Using tblite 0.8.0 with GFN1-xTB, runs for In5AsP4 (I-4) at different values of pressure are made until the density comes within 0.02 g/cm³ of 5.15 g/cm³. Only 0, 2, 4 and 6 GPa are available as settings for the runs.

First run at 4 GPa: 5.04 g/cm³.

Current result is too low, and pressure raises the density. That points to 6 GPa, which comes out at 5.16 g/cm³.

Close enough to 5.15 g/cm³. Done after two runs.

For the record, interpolating between the runs puts exactly 5.15 g/cm³ near 5.83 GPa.